Searching crystals that contain titanium for a target refractive index

Calculations with r2SCAN in the unnamed plane-wave code, made for one candidate at a time, are to find which of 11 crystals that contain titanium has a refractive index of 2.27, within 0.04. From earlier calculations, the band gaps of the candidates are as follows.

<table>
<tr><th>candidate</th><th>structure</th><th>band gap (eV)</th></tr>
<tr><td>Ti3GeN4O2</td><td>P1</td><td>2.647</td></tr>
<tr><td>Ti2SiGeO8</td><td>I-4m2</td><td>3.096</td></tr>
<tr><td>TiO2</td><td>P4_2/mnm</td><td>2.220</td></tr>
<tr><td>HfTiPb2O6</td><td>I4mm</td><td>2.641</td></tr>
<tr><td>TiGeO4</td><td>I-4m2</td><td>2.826</td></tr>
<tr><td>TiZnO3</td><td>R-3</td><td>3.486</td></tr>
<tr><td>TiSiO4</td><td>F-43m</td><td>4.581</td></tr>
<tr><td>MgZrTiO5</td><td>Cmc2_1</td><td>3.739</td></tr>
<tr><td>BaTiF6</td><td>R-3m</td><td>5.049</td></tr>
<tr><td>ZrTiN2O</td><td>I4mm</td><td>1.365</td></tr>
<tr><td>TiO2</td><td>Pbca</td><td>2.736</td></tr>
</table>

The choice of candidates rests on earlier results for crystals that contain titanium: in these, a larger band gap usually comes with a lower refractive index. MgZrTiO5 is taken first, with a result of 2.04. This is too low, so a crystal with a smaller band gap comes next: Ti2SiGeO8, with a band gap of 3.096 eV. It gives 2.33. A straight line through the last two results puts the target at a band gap of about 3.229 eV. Among the crystals left, TiZnO3 comes nearest, with 3.486 eV, and it gives 2.31. It is thus the crystal that was looked for.